This search finds the biaxial strain in the (001) plane for which Ga2SbAs (P-4m2) reaches a maximum zone-centre phonon frequency without LO shift of 234.28 cm⁻¹, with a tolerance of 0.40 cm⁻¹. Runs use PBEsol in GPAW 26.7.0. Only the following settings are available for runs: 0, +1, +2 and +3 %.

The search begins at 0 %, with a result of 242.90 cm⁻¹.

The first run already used a setting at the end of the range, and its value came out too high. That leaves only the settings on one side of it, so the next run uses +1 %. It gives 238.53 cm⁻¹.

A straight line through the last two runs reaches the target near +2.0 %. The nearest available setting, +2 %, gives 238.32 cm⁻¹.

Continuing in the same direction to +3 % gives 234.51 cm⁻¹.

With this result inside the tolerance, the search ends. It took four runs.